## The strain along [110] under uniaxial stress that gives SiO2 (P4_32_12) a chosen volume per atom

At which strain along [110] under uniaxial stress does the volume per atom of SiO2 (P4_32_12) reach 15.289 Å³? A deviation of 0.030 Å³ is allowed. The runs use PBE in VASP. The settings at which a calculation may be performed are restricted to -2, -1, 0, +1 and +2 %.

The search begins at 0 %. There the value is 15.364 Å³.

So far the result was too high. It is known that stretching a crystal usually gives it more volume. That pointed to -2 % as the next setting. The run gave 15.028 Å³.

Between -2 % and 0 % the value crosses the target. A run at -1 % is made inside that range. It yields 15.198 Å³.

The available settings cannot reach 15.289 Å³. The target lies between the results of the neighbours -1 % and 0 %. Each result is outside the tolerance. The nearer one belongs to 0 %: 15.364 Å³. On a straight line, the target would be reached at about -0.5 %.